At which pressure does Zn5SeS4 (R3m) reach a band gap of 2.031 eV, within 0.020 eV? This is determined by calculations with PBEsol in VASP 6.6.1. No runs are provided outside the set 0, 3, 6 and 12 GPa.

At 0 GPa, the first calculation yields 1.557 eV. Result of the first run, at an extreme setting: too low. Settings on one side are therefore excluded, and 6 GPa is run next. It gives 1.823 eV. Fitting a straight line to the last two results puts the target near 10.7 GPa. The run at 12 GPa, the closest available setting, gives 2.038 eV. The result matches 2.031 eV within the tolerance. The search ends after three runs.